## Tuning the ionisation energy of TiO2 (P4_2/mnm) by thickness of a film with (100) faces

The question is at which thickness of a film with (100) faces the ionisation energy of TiO2 (P4_2/mnm) reaches 8.04 eV, within 0.02 eV. We answer it with LDA calculations in CP2K 2026.2. The structures used here were first relaxed with PBE. The tabulated values were then calculated on those fixed structures. For this question, the choice is limited to 4.6, 7, 9.3 and 11.6 Å, since those are the only settings at which runs are possible.

A first calculation at 11.6 Å returns 7.91 eV. We began at the edge of the range of settings, and the value fell short. The search can only continue on the remaining side, and the next candidate is 9.3 Å, giving 7.98 eV. Since the last step moved toward the target without reaching it, we go further, to 4.6 Å, and obtain 8.29 eV. The target is bracketed by 4.6 Å and 9.3 Å. A run at 7 Å, in between, gives 8.05 eV. This is acceptably close to the target of 8.04 eV, so the search is complete.